### Search over biaxial strain in the (11-20) plane for the band gap of ZnSiN2 (R3m)

Target: a band gap of 0.19 eV for ZnSiN2 (R3m), within 0.02 eV. Setting varied: biaxial strain in the (11-20) plane. Method: PBEsol in VASP. Values are available at 0, +1.5, +3 and +4.5 %. Other settings have no entries.

The first run, at 0 %, gives 0.68 eV. The first run used a setting at one end of the range. Its result was too high. Only settings on one side are left. The next run uses +1.5 % and gives 0.53 eV. By a straight line through the last two points, the target lies at about +4.9 %. Nearest setting: +4.5 %. Result: 0.19 eV. This is within the tolerance. The search ends here.